Using Quantum ESPRESSO with LDA, a series of runs is made to locate the biaxial strain in the (001) plane at which the birefringence of SrO (rock salt) matches -0.0022 to within 0.0005. The available runs are restricted to -1.6, -0.8, 0, +0.8 and +1.6 %.

At +1.6 %, the starting point, the result is 0.0046. The first run was made at one end of the range of settings, and its value came out too high. Only settings on one side of it therefore remain, so +0.8 % was run next, giving 0.0023. A straight line through the last two runs reaches the target at about -0.77 %. The nearest available setting is -0.8 %, which gives -0.0025. With -0.0025 at -0.8 %, the target of -0.0022 is met. The search is complete after three runs.